## Candidates for a target minimum optical phonon frequency among crystals of three elements

Question: which of 13 crystals of three elements has a minimum optical phonon frequency of 299.7 cm⁻¹, within 3.0 cm⁻¹? The minimum optical phonon frequency is calculated with revPBE+D3 in SIESTA, one candidate at a time.

Values of the mean nearest-neighbour distance from earlier calculations are given for each candidate in the table below.

```
candidate          mean nearest-neighbour distance (Å)
MgAgP (Pnma)                                      2.57
Zn2CdTe3 (C222_1)                                 2.69
Al5BiP4 (I-4)                                     2.41
MgZnO2 (Pmn2_1)                                   2.00
RbLuSe2 (R-3m)                                    3.00
Ga2TeSe (R3m)                                     2.53
Zn2SeS (P-4m2)                                    2.36
MgSiN2 (I-42d)                                    1.85
Cd2AsI (P3m1)                                     2.71
Sr2CaO3 (P-3m1)                                   2.51
GaIn2Sb3 (I-4m2)                                  2.78
MgSiAs2 (I-42d)                                   2.43
SrSnO3 (Imma)                                     2.18
```

Trend for crystals of three elements from earlier results: larger mean nearest-neighbour distance, mostly lower minimum optical phonon frequency. The search follows this trend.

1. Starting with SrSnO3 gives 65.3 cm⁻¹.
2. The result is too low. MgSiN2, with a smaller mean nearest-neighbour distance of 1.85 Å, follows and gives 300.2 cm⁻¹.

This meets the target within the tolerance, and the search among the crystals ends here.